Screening of films that contain tellurium by ionisation energy

We search 10 films that contain tellurium for an ionisation energy of 4.69 eV, within 0.04 eV, calculating one candidate at a time with PBEsol in VASP.

The following table gives each candidate with its band gap, taken from earlier calculations.

| candidate | crystal structure | film | band gap (eV) |
|---|---|---|---|
| Mg2Zn2Te3S(010) | Cm | 4.3 Å | 2.7 |
| Bi2Sb2Te3S3(010) | Cm | 4.1 Å | 1.4 |
| AgInTe2(11-20) | R3m | 4.6 Å | 1.6 |
| KAlTe2(101) | I4/mcm | 8.0 Å | 2.0 |
| Zn3TeS2(10-10) | – | 10 Å, Te at the surface | 0.8 |
| Cd4HgTe5(100) | I-4 | 15.4 Å | 0.8 |
| Ge3SnTe4(010) | Cm | 6.3 Å | 0.3 |
| Pb5TeSeS3(11-20) | R3m | 8.6 Å | 1.1 |
| Sn2TeS(010) | Cm | 6.4 Å | 0.2 |
| Hg6Te5Se(010) | Cm | 13.7 Å | 0.2 |

Since earlier results for films that contain tellurium mostly pair a larger band gap with a higher ionisation energy, the candidates are chosen accordingly. Starting with Bi2Sb2Te3S3(010), the result is 5.03 eV. This is too high, so a crystal with a smaller band gap is next: Zn3TeS2(10-10), with a band gap of 0.8 eV. It gives 4.35 eV. A straight line through the last two results puts the target at a band gap of about 1.1 eV. Of the remaining candidates, Pb5TeSeS3(11-20) comes nearest (1.1 eV) and gives 4.69 eV. This crystal satisfies the tolerance and is the one looked for, and the search concludes after three runs.